Finding the share of Ca replaced by Cd that gives CaF2 (fluorite) the wanted band gap

Using HISS+SOC in the unnamed code, we search for the share of Ca replaced by Cd that gives CaF2 (fluorite) a band gap of 10.54 eV, within 0.20 eV. Only the settings 0, 25, 50, 75 and 100 % were available for the calculations.

At 50 %, the first calculation gives 7.52 eV. The value is below the target. With only one run we cannot tell which direction helps, so we try 75 % as well, which gives 6.92 eV. The last step went the wrong way, so we go to the other side, to 25 %. It gives 8.45 eV. That moved in the right direction, though not far enough. The next run is further on, at 0 %, with 10.57 eV. The result at 0 %, 10.57 eV, is close enough to 10.54 eV, and the search ends after four runs.